This search looks for an elastic constant C44 of 52.7 GPa, within 6.0 GPa, among 14 crystals with the fcc structure, calculating one candidate at a time with PET-OMAD-S in UPET 0.3.1.

Earlier calculations give the volume per atom of each candidate:

| candidate | volume per atom (Å³) |
|---|---|
| Al | 16.18 |
| Ti | 16.67 |
| Re | 14.61 |
| K | 71.05 |
| Pd | 14.54 |
| Sr | 51.97 |
| Li | 20.22 |
| Mn | 10.37 |
| Cu | 11.32 |
| Hf | 21.64 |
| Pb | 30.06 |
| Tc | 14.08 |
| La | 33.76 |
| Sn | 26.30 |

Within crystals with the fcc structure, earlier results indicate that the elastic constant C44 is mostly lower where the volume per atom is larger. This guides which candidate comes next. For La, the first candidate, the elastic constant C44 comes out as 1.4 GPa. This is too low, so the next candidate has a smaller volume per atom: Ti, at 16.67 Å³. It gives 50.3 GPa. This crystal is the one sought, and the search ends.